# Finding a crystal with a chosen band gap among crystals of space group P3m1

This search looks among 10 crystals of space group P3m1 for one whose band gap is 0.93 eV within 0.03 eV, calculating candidates one by one with revPBE+D3(BJ) in VASP 6.6.1. The crystal structures used here had been relaxed beforehand with a different method, PBE+D3(BJ).

The candidates and their known mean atomic mass are listed below.

| candidate | mean atomic mass (u) |
|---|---|
| Al2In2Se3S | 69.07 |
| SiGeN2 | 32.18 |
| GaIn3Se4 | 91.26 |
| GaIn3Te4 | 115.57 |
| Al3GaIn4Se6S2 | 71.74 |
| GaIn3S4 | 67.80 |
| AlGaIn2Se3S | 74.41 |
| Ga2TeSe | 86.50 |
| Ga2In2Se3S | 79.76 |
| GaIn3Se2S2 | 79.53 |

The choice of candidates was guided by earlier results for crystals of space group P3m1, in which a higher mean atomic mass mostly came with a smaller band gap.

For the first candidate, Ga2In2Se3S, the calculation gives 0.52 eV. The result is below the target, so GaIn3S4, with a lower mean atomic mass of 67.80 u, is calculated next and gives 0.95 eV. That places it within the tolerance, and the search concludes after two runs.